**Searching crystals of four elements for a given minimum direct gap**

This search runs through 9 crystals of four elements one by one. It stops at a minimum direct gap of 1.211 eV, within 0.100 eV. All calculations use PBE in SIESTA. The formation energy of every candidate is known from earlier calculations. It is listed below.

```
candidate             formation energy (eV/atom)
LiGaSeS (I2_12_12_1)                       -1.05
BaSrPI (R3m)                               -1.66
BaSrHf2O6 (Fm-3m)                          -3.46
Mg2Hg2Te3Se (Fmm2)                         -0.60
Al2Ga3InN6 (P3m1)                          -0.77
Na2HfZnO4 (C2/m)                           -2.35
AlGaAu2S4 (I-4)                            -0.47
ZrHf2TiO8 (P-4m2)                          -3.32
SrCaSn2O6 (P4/mmm)                         -2.06
```

The choice is guided by earlier results for crystals of four elements. There, a higher formation energy usually means a smaller minimum direct gap.

First up: Na2HfZnO4, with a calculated minimum direct gap of 3.253 eV. The result is too high. Next is AlGaAu2S4, with a higher formation energy (-0.47 eV/atom). It gives 0.472 eV. The linear estimate calls for a formation energy near -0.97 eV/atom. The closest remaining candidate is LiGaSeS, with -1.05 eV/atom. The result is 2.400 eV. Fitting a straight line to the last two points gives a formation energy of about -0.69 eV/atom. Al2Ga3InN6, at -0.77 eV/atom, is the nearest match left. It yields 0.979 eV. The target of 1.211 eV was not reached. The results point to a formation energy between -1.05 eV/atom and -0.77 eV/atom for the wanted crystal. This follows from the rule that guided the search. No untried candidate has a formation energy in that window. The best result was 0.979 eV, for Al2Ga3InN6.